**Matching a required mean nearest-neighbour distance within a set of crystals that contain gallium**

Aim: among 14 crystals that contain gallium, find one with a mean nearest-neighbour distance of 2.46 Å (tolerance 0.02 Å). Each candidate is calculated in turn with LDA, using the unnamed plane-wave code.

The mean atomic mass of each candidate is already known:

```
candidate      structure  mean atomic mass (u)
GaBiTeO2            I4mm                    88
Ga2Au2Se3S          P3m1                   100
Ga4Hg11P4Cl16       C2/m                    91
AgGaS2               R3m                    60
YGa3N4             Pm-3m                    44
GaAlAs2               Cm                    62
YScAl3GaN6            C2                    31
Al2Ga4PN5           P3m1                    36
Al2Ga3BSb5As          Cm                    80
Al4Ga2As3P2N          Cm                    46
Ga3AlN4             Amm2                    37
Ga2In2P3F3            R3                    52
Ga2BSb3               Cc                    86
La2GaNi8Cu         P-6m2                    73
```

Past results for crystals that contain gallium: where the mean atomic mass is higher, the mean nearest-neighbour distance is mostly larger too. Choosing candidates on that basis.

First candidate: GaAlAs2, mean nearest-neighbour distance 2.43 Å.

The value is too low, so the next pick has a higher mean atomic mass. La2GaNi8Cu, with 73 u, gives 2.47 Å.

This crystal meets the target of 2.46 Å. Search ended after two runs.